The goal here is to find the pressure at which SrAl2SnO6 (I-42m) has a lattice parameter c of 7.418 Å, within 0.001 Å. We answer this with PBEsol, using VASP 6.6.1. Calculations are available at 0, 2, 4 and 6 GPa and at no other settings.

The first run, at 0 GPa, gives 7.426 Å.

To correct a value that is too high, we use the fact that pressure usually shortens the lattice parameters. This leads to 4 GPa, and the run gives 7.408 Å.

A linear estimate from the last two runs puts the target near 1.8 GPa. The nearest setting we can use is 2 GPa. It gives 7.418 Å.

With this result close enough to 7.418 Å, the search ends after three runs.

The following table shows each of the runs described above, in chronological order.

| pressure (GPa) | c (Å) |
|---|---|
| 0 | 7.426 |
| 4 | 7.408 |
| 2 | 7.418 |